The goal is a density of 9.35 g/cm³, within 0.01 g/cm³, for CoMo2 (fluorite), and the setting we vary is the pressure. All runs use PBEsol in Quantum ESPRESSO 7.5. Runs are only possible at the following settings: 0, 1.5, 3, 4.5 and 6 GPa.

The search begins at 6 GPa, where the value is 9.40 g/cm³. Our current value is too high. Physics points the way here: pressure raises the density. Following that, we moved to 3 GPa and obtained 9.29 g/cm³. Drawing a straight line through the last two results puts the target near 4.6 GPa, so we run at 4.5 GPa, the closest setting available, and get 9.35 g/cm³. That is close enough to the target of 9.35 g/cm³, and no further runs are needed.